This section determines the pressure at which the Debye temperature of TaB2 (P6/mmm) reaches 678 K, within 1 K. The question is answered by calculations with PBEsol in VASP. The set of permitted settings comprises 0, 3, 6 and 9 GPa and nothing beyond these.

The starting point is 0 GPa, which gives 660 K.

At the limit of the range the value obtained was lower than required. The search therefore moves inward to 3 GPa, for which the calculation gives 669 K.

According to a linear estimate from the last two runs, the target lies at about 6.0 GPa. The calculation is carried out at 6 GPa, the nearest available setting, and produces 678 K.

The target is thereby reached within the tolerance, and the search closes after three runs.